## Selection by shear modulus from crystals of space group Amm2 that contain arsenic

Target: shear modulus of 56.08 GPa (tolerance 2.00 GPa). Candidates: 13 crystals of space group Amm2 that contain arsenic. Method: PET-OMat-S, UPET, one candidate per run.

The table lists the formation energy of every candidate, taken from earlier calculations.

| candidate | formation energy (eV/atom) |
|---|---|
| Al2B2AsP3 | -0.20 |
| Ga3InSbAs3 | -0.20 |
| AlIn3BiAs3 | -0.14 |
| Al4SbAs2P | -0.39 |
| Hf2Ni8As3P | -0.56 |
| Al8As5P3 | -0.53 |
| TaNb5As6 | -0.63 |
| K4Li2AsP | -0.43 |
| Al4SbAs3 | -0.37 |
| Ga3InSb2As2 | -0.18 |
| Al4SbAsP2 | -0.42 |
| HfTiOs2As2 | -0.51 |
| Al2Ga2Sb3As | -0.20 |

Trend used for selection, valid for crystals of space group Amm2 that contain arsenic: a higher formation energy usually goes with a lower shear modulus, according to earlier results.

Hf2Ni8As3P is calculated first. Result: 65.77 GPa.

The result exceeds the target. The next choice, HfTiOs2As2, has a higher formation energy of -0.51 eV/atom and gives 57.03 GPa.

The result matches 56.08 GPa, so this crystal is the one sought. The search ends after two runs.